Using EAM in LAMMPS, we search for the strain along [0001] under uniaxial stress that gives Al2Ni (CdI2 type) a volume per atom of 13.38 Å³, within 0.01 Å³. Calculations were possible only at -2.4, -1.6, -0.8 and 0 %.

We start at 0 %, which gives 13.42 Å³.
The value so far is too high. Since stretching a crystal usually gives it more volume, the next setting should lie on the side that corrects this, so we try -0.8 %, which gives 13.38 Å³.
With this result inside the tolerance, we can stop the search.